Here the biaxial strain in the (11-20) plane serves as the setting to be tuned. The goal is a density of 17.009 g/cm³ for CrW4 (R-3m), within 0.030 g/cm³, as calculated with PBE in VASP 6.6.1. The available runs cover the settings -3, -2, -1 and 0 %. No other setting can be run.

The search begins at -1 %, which gives 17.227 g/cm³.
It is known that stretching a crystal usually lowers its density. With the current value too high, this fixes the side on which the next setting lies. The run at 0 % gave 17.029 g/cm³.
This value is within the tolerance. The search ends after two runs.